The question was which of 14 single layers would give an ionisation energy of 7.8 eV, with a tolerance of 0.2 eV. Candidates were calculated one after the other with HSE06 in VASP 6.6.1. The calculations started from crystal structures that had been relaxed with PBEsol.

For each candidate, the band gap was available from previous calculations. These values are listed here.

```
candidate   band gap (eV)
ZnTe                 1.85
Zr3Se2S4             1.44
CrGaS2I2             1.59
CaMgCl4              7.22
Sn4TeSeS2            1.10
GeBr2                3.15
Bi2BrClO2            3.59
GeSn3C4              2.22
GeSnBi4Se8           0.89
ZrHf2PtS8            1.70
CdNi2Cl6             4.31
W3MoS8               2.38
CoCl2                3.89
Mg3BrCl5             7.04
```

Previous results for single layers pointed to a higher ionisation energy in those with a larger band gap, and this served as the guide for the search.

The search began with Sn4TeSeS2. Its ionisation energy was calculated as 4.2 eV. That was too low, so a crystal with a larger band gap came next: Mg3BrCl5, whose band gap was 7.04 eV. It gave 8.8 eV. With the result too high, we chose CdNi2Cl6, whose band gap of 4.31 eV was smaller. Its calculation gave 8.2 eV. The last two results, joined by a straight line, suggested a band gap of about 2.49 eV. The next run was therefore for W3MoS8, at 2.38 eV, and gave 6.1 eV. A linear estimate based on the last two results gave a band gap of about 3.94 eV. CoCl2, with 3.89 eV, came nearest of the candidates left and gave 7.8 eV. The search ended with CoCl2, whose result of 7.8 eV met the target. It had taken five runs.